### The minimum direct gap of CdSe (zinc blende) as a function of thickness of a film with (110) faces

Using PBEsol in PySCF 2.15.1, I searched for the thickness of a film with (110) faces that brings the minimum direct gap of CdSe (zinc blende) to 1.44 eV, within 0.04 eV. All structures come from an earlier relaxation with PBE, and I used them as they were. The settings are limited to 4.4, 6.6, 8.8 and 11 Å, so any run has to use one of them.

My first run was at 4.4 Å. It gave 1.98 eV.
Starting from the extreme setting gave a result above the target, so there was only one direction left to go. I moved to 6.6 Å, and the result was 1.47 eV.
Since this lies within the tolerance, no further runs were needed. The search took two runs in total.